For BP (zinc blende), we search for the shear strain between [110] and [001] that gives a band gap of 1.763 eV within 0.010 eV. The calculations use HSEsol in VASP 6.6.1. For the structures, we rely on a prior relaxation with PBEsol. The available settings are 0, +1.12, +2.25 and +3.38 %, and no others.

The search begins at 0 %, where the result is 1.911 eV.

A first result above the target at the outermost setting leaves only one direction open. The search therefore turns to +2.25 % and finds 1.768 eV.

This lies within the tolerance of the target, so the search ends.